# A search for a target lattice parameter c of Al5InAs6 (Cm) by adjusting the share of Al replaced by Zn

At which share of Al replaced by Zn does the lattice parameter c of Al5InAs6 (Cm) come to 9.714 Å, within 0.008 Å? This is answered with calculations using MACE-MPA-0+D3(BJ) in MACE 0.3.16. The choice is limited to 0, 6.67, 10 and 20 %, because runs were possible only at these settings.

Starting at 10 % gives a value of 9.699 Å. This lies below the target. To find out which way to go, a second run is made at 6.67 %, and it gives 9.690 Å. A linear estimate from the last two runs puts the target at about 15.6 %, so the next run is at 20 %, the nearest setting available. It gives 9.737 Å. The search ended without a match. Between the adjacent settings 10 % and 20 % the result passes 9.714 Å, but neither setting is within the tolerance. The best is 10 %, with 9.699 Å, and a straight line between the two points reaches the target at about 13.9 %.